Using PBEsol in Quantum ESPRESSO, we determine at which strain along [001] under uniaxial stress the uniaxial stress of Zr2CoSi2 (C2/m) comes to 1.795 GPa, within 0.400 GPa. For this question, results exist at -1.5, -0.75, +0.75 and +1.5 % only.

The first run, at +1.5 %, gives 3.595 GPa. The value so far is too high. Since more stretching needs more tensile stress, the next setting to try is +0.75 %, which gives 1.831 GPa. This meets the target within the tolerance, and the search stops after two runs.